Tuning the uniaxial stress of ScAlCu2O4 (C2/m) through the strain along [010] under uniaxial stress

Our question concerns ScAlCu2O4 (C2/m): what strain along [010] under uniaxial stress brings its uniaxial stress to −2.1 GPa, give or take 0.2 GPa? To find out, we run PBEsol calculations in VASP. Only -1, -0.5, +0.5 and +1 % are available as settings for the runs, and any answer must be chosen from among them.

Our first run is at +1 %, and it comes out at 2.0 GPa.

Since the value is too high and more stretching needs more tensile stress, there is no need to test settings on the other side. The next run, at +0.5 %, produces 1.0 GPa.

Fitting a straight line through the last two runs, we expect the target at about −1.05 %, so the next run is at −1 %, the nearest possible setting. It gives −2.1 GPa.

Since the value now falls within the tolerance, no further runs are needed, and the search finishes after three runs.

The following table gathers the runs just described, keeping the order in which they were done.

```
strain (%)	uniaxial stress (GPa)
1	2.0
0.5	1.0
-1	-2.1
```